At which share of Mo replaced by Ta does the lattice parameter a of MoS2 (single layer) come to 3.14 Å, within 0.01 Å? To answer this, PBEsol calculations are run in GPAW at several settings. Runs are available only at the following settings: 0, 25, 50, 75 and 100 %.

Starting at 25 %, the calculation returns 3.20 Å.

This is above the target, and a single run does not show which way to move, so a second run is made at 50 %. It gives 3.23 Å.

The change went the wrong way. Moving to the other side, to 0 %, gives 3.14 Å.

This value matches 3.14 Å within the tolerance, which ends the search.

All of the runs from the steps above are collected here in the order they were carried out.

```
share replaced (%)  a (Å)
25                   3.20
50                   3.23
0                    3.14
```